The question here is which of 11 crystals of space group Cm that contain oxygen has a volume per atom of 13.0 Å³, within 0.2 Å³. I calculated the volume per atom for one candidate at a time with PBE in Quantum ESPRESSO. For all candidates the mean atomic mass is known beforehand, as shown here.

| candidate | mean atomic mass (u) |
|---|---|
| BaPb3S2O10 | 61.4 |
| HfGeSn2O8 | 51.4 |
| Al3In2CuO8 | 35.9 |
| MgBeO2 | 16.3 |
| ZrSnPb2O6 | 72.0 |
| CoH4BrClO2 | 23.4 |
| Mg2Zn2CdO5 | 37.2 |
| Mg2CuGeO4 | 31.1 |
| Ca4B3SbO10 | 26.4 |
| ZrTa2HgO8 | 65.1 |
| CsLiH4SO5 | 21.3 |

Earlier results show a tendency among crystals of space group Cm that contain oxygen: a higher mean atomic mass mostly goes with a larger volume per atom. This served as a guide for the choice.

I began with ZrTa2HgO8, which gave 13.8 Å³. The value was too high. HfGeSn2O8 has a lower mean atomic mass (51.4 u) and gave 13.4 Å³. I estimated the required mean atomic mass at about 37.7 u with a straight line through the last two points. Mg2Zn2CdO5, at 37.2 u, was the closest match left and gave 13.1 Å³. Its value matches the target of 13.0 Å³ within the tolerance, so this is the crystal I was looking for.